The question is which of 10 crystals of space group P6_3/mmc has a band gap of 1.44 eV, within 0.10 eV. I calculated the band gap with HSE06@PBE in GPAW 26.7.0, one candidate at a time. For the geometries, I used structures that had already been relaxed with rev-vdW-DF2, a different method. These are the candidates, along with their mean atomic mass, which is already known:

| candidate | mean atomic mass (u) |
|---|---|
| GaTe | 98.7 |
| ZnO | 40.7 |
| WS2 | 82.7 |
| C | 12.0 |
| WO2 | 71.9 |
| MoS2 | 53.4 |
| AlN | 20.5 |
| BN | 12.4 |
| PbSe | 143.1 |
| GaN | 41.9 |

The earlier results for crystals of space group P6_3/mmc point to a trend: a higher mean atomic mass mostly goes along with a smaller band gap. That's what guides the choice here.

The first candidate is AlN, and its band gap comes out at 2.94 eV. Since the result is above the target, I picked a crystal with a higher mean atomic mass, WO2 with 71.9 u, and got 1.84 eV. From the last two results, a linear estimate gives a mean atomic mass of about 90.6 u. Of the remaining crystals, WS2 is nearest with 82.7 u. Its result is 1.47 eV. It's within the tolerance, so this is the one. Total: three runs.